Exercise: at which strain along [110] under uniaxial stress does the Fermi velocity of TiAl3 (I4/mmm) reach 4.72 ×10⁵ m/s, within 0.01 ×10⁵ m/s? We answer this with calculations using PBE in VASP 6.6.1. Calculations are available only at -2.4, -1.6, -0.8 and 0 %.

We start at 0 %. The result is 4.55 ×10⁵ m/s. Step 2. The value from the first run is too low. That run used an end setting, so all remaining settings lie on one side of it. We take -1.6 % next. The result is 4.72 ×10⁵ m/s. This is within the tolerance, so the search ends.